### Searching crystals of space group P4/mmm for a target maximum zone-centre phonon frequency without LO shift

In this example we had 11 crystals of space group P4/mmm and wanted to find one with a maximum zone-centre phonon frequency without LO shift of 945.56 cm⁻¹, within 20.00 cm⁻¹. We calculated the maximum zone-centre phonon frequency without LO shift with PBEsol in VASP, one candidate at a time. The mean nearest-neighbour distance of each candidate was already known from earlier calculations. We listed these values in the table below.

| candidate | mean nearest-neighbour distance (Å) |
|---|---|
| VMoN2 | 2.10 |
| Ca2ZrPbO6 | 2.23 |
| TaRhW2 | 2.68 |
| TaRuPb2O6 | 2.12 |
| BaNa2IN | 2.71 |
| AlCo2Ir | 2.51 |
| WMoO6 | 1.90 |
| MgScNO | 2.18 |
| SrCaPCl | 2.85 |
| MnFeNi6 | 2.46 |
| In2Pd | 2.81 |

Among crystals of space group P4/mmm, a larger mean nearest-neighbour distance had mostly gone together with a lower maximum zone-centre phonon frequency without LO shift in earlier results. This pattern helped us decide which candidate to try. Our first calculation was for TaRhW2, which gave 220.67 cm⁻¹. Since the value was too low, the next candidate needed a smaller mean nearest-neighbour distance. We took WMoO6 (1.90 Å), which gave 937.39 cm⁻¹. Its result fell within the tolerance of the target, and we ended the search after two runs.